Looking for a target density among crystals that contain titanium

This search goes through 10 crystals that contain titanium to find one with a density of 8.67 g/cm³, within 0.40 g/cm³. The density is calculated for one candidate at a time, using TPSS in VASP. The table below gives the mean atomic mass of each candidate, which is known beforehand.

\begin{tabular}{lrr}
\hline
candidate & structure & mean atomic mass (u) \\
\hline
TiSiO4 & Cmmm & 23.32 \\
Ti3Zn & Cu3Au type & 52.25 \\
TiAl & Pmma & 37.42 \\
TiTaIrMo & F-43m & 129.25 \\
TiPtGe & half-Heusler & 105.19 \\
Ti2RuMo2 & I4/mmm & 77.74 \\
HfTiTaNbO8 & Cmm2 & 52.35 \\
Ti2TaMo3 & P4/mmm & 94.09 \\
TiIr3 & Cu3Au type & 156.13 \\
YTiO3 & cubic perovskite & 36.95 \\
\hline
\end{tabular}

Earlier results for crystals that contain titanium show that those with a higher mean atomic mass mostly have a higher density. We use that to pick the next candidate. The first candidate is TiSiO4, and its density comes out as 4.18 g/cm³. The result is below the target, so we move to a higher mean atomic mass and try HfTiTaNbO8, at 52.35 u. It gives 7.29 g/cm³. From the last two results, a straight line suggests a mean atomic mass of about 65.23 u. Among the remaining crystals, Ti2RuMo2 with 77.74 u is closest. It gives 8.55 g/cm³. This crystal meets the target of 8.67 g/cm³ within the tolerance, and the search ends.